Which of 13 crystals that contain titanium has a formation energy of −1.807 eV/atom, within 0.100 eV/atom? To answer this, the formation energy is calculated with PBE in CP2K 2026.2 for one candidate after another.

From earlier calculations, the mean nearest-neighbour distance is already known for each candidate. The values are as follows.

| candidate | structure | mean nearest-neighbour distance (Å) |
|---|---|---|
| TiPd2PtGe2 | P2/m | 2.655 |
| Ti2GeO6 | C222 | 1.788 |
| TiAl | P3m1 | 2.816 |
| HfTi2Pb3O9 | Cmmm | 2.118 |
| ZrHfTi2O8 | Pmmm | 2.018 |
| Hf3TiO8 | I-42m | 1.974 |
| Zr2TiN3 | P-3m1 | 2.228 |
| ZrTiGe2 | Pmma | 2.723 |
| TiNb2C | R-3m | 2.398 |
| TiNbN2 | I4_1/amd | 2.139 |
| Ca2TiPbO6 | I4/m | 2.090 |
| Ti3V3GaGe | R3 | 2.526 |
| TiNbW2O8 | Pmmm | 1.993 |

For crystals that contain titanium, earlier results indicate that the formation energy is mostly higher where the mean nearest-neighbour distance is larger. The choice of candidates follows this trend.

Starting with Hf3TiO8, the calculated formation energy is −3.434 eV/atom. This is too low, so the next candidate has a larger mean nearest-neighbour distance: TiNb2C, whose mean nearest-neighbour distance is 2.398 Å. It gives −0.311 eV/atom. From the last two results, a straight line reaches the target at a mean nearest-neighbour distance of roughly 2.195 Å. The remaining candidate closest to this is Zr2TiN3, at 2.228 Å, and it gives −1.788 eV/atom. This is the crystal the search was looking for.